Here we search for the thickness of a film with (110) faces that gives AlN (rock salt) a surface energy of 2.699 J/m², within 0.001 J/m². Each run is a calculation with MEAM in LAMMPS. We can only run the calculations at the following settings: 4.3, 7.2, 10.1 and 12.9 Å. Values in between are not available.

The first run, at 10.1 Å, gives 2.701 J/m². This value is above the target. With only one run, we cannot yet tell which direction helps, so we try 7.2 Å next and get 2.717 J/m². We went the wrong way with the last step, so we switch to the other side and run at 12.9 Å. This gives 2.699 J/m². This result is within the tolerance, and we are done after three runs.

Below you will find all of the runs above, listed in the order in which they were done.

| thickness (Å) | surface energy (J/m²) |
|---|---|
| 10.1 | 2.701 |
| 7.2 | 2.717 |
| 12.9 | 2.699 |